For BiSbTe3 (single layer), the biaxial strain in its plane is to be found at which the electron affinity equals 4.7 eV to within 0.1 eV. The question is answered by calculations with PBE, using GPAW. Relaxation of the crystal structures had been carried out with PBEsol in advance. No settings other than 0, +0.75, +1.5 and +3 % were considered in the calculations.

A first run is made at +1.5 %. It gives 4.5 eV. The result lies below the target. To find the direction, a second run is performed at +0.75 %, which yields 4.4 eV. A linear estimate through the last two results gives about +3.00 %. The closest available setting, +3 %, is used next and yields 4.7 eV. This value lies within the tolerance, so the search was concluded after three runs.